At what pressure does the density of Si2Ge (Cm) reach 3.537 g/cm³, within 0.010 g/cm³? Calculations with SevenNet-0 in SevenNet are used to answer this. Calculations are available only at 0, 2, 4 and 6 GPa.

The first run, at 0 GPa, gives 3.313 g/cm³. So far the value is too low. The next setting, 2 GPa, is chosen on the side indicated by the fact that pressure raises the density, and it gives 3.393 g/cm³.

The last two runs, joined by a straight line, point to about 5.6 GPa. At 6 GPa, the nearest available setting, the result is 3.533 g/cm³. This run is within the tolerance, and the search concludes after three runs.